Among 10 crystals that contain titanium, the aim was to find one whose bulk modulus is 195.83 GPa, give or take 3.00 GPa. Each candidate was calculated in turn with PBEsol, using the unnamed code.

For each candidate, the volume per atom is known from earlier work, and I've listed it below.

| candidate | volume per atom (Å³) |
|---|---|
| TiMo3 (Cmmm) | 15.357 |
| Ti3Ta3Si4 (Amm2) | 15.072 |
| TiNbC2 (I4_1/amd) | 10.479 |
| TiNbB (P3m1) | 14.042 |
| TiAl5Cu (P4/mmm) | 15.573 |
| TiWO4 (I-4m2) | 10.787 |
| TiAlWC (P6_3mc) | 13.149 |
| TiAlW2 (P4/mmm) | 15.428 |
| Ti3Ta3Al2 (R32) | 16.571 |
| ZrHfTi2Si4 (Pm) | 15.817 |

Among crystals that contain titanium, a larger volume per atom usually goes with a lower bulk modulus, at least in earlier results. That steered which candidates I picked.

The search began with Ti3Ta3Si4, giving 189.31 GPa.

Being below the target, this pointed towards a smaller volume per atom, so I took TiNbB next, with a volume per atom of 14.042 Å³, and got 145.53 GPa.

The value for TiNbB moved away from the target rather than towards it, a sign that the volume per atom alone doesn't decide things. With the result too low, I turned to TiWO4, which has a smaller volume per atom (10.787 Å³), and obtained 195.40 GPa.

So this is the crystal in question, and the search ended after three runs.